For InAs (zinc blende), the share of As replaced by P is sought at which the Debye temperature comes to 242.28 K, with a tolerance of 2.00 K. Each run uses revPBE+D3(BJ) as implemented in SIESTA. The available runs are restricted to the settings 25, 50, 75 and 100 %.

Starting at 75 %, the calculation returns 269.85 K. This is above the target, and a single run does not show in which direction to move. A second run is therefore made at 25 %. It gives 241.54 K. This meets the target within the tolerance, and the search is concluded.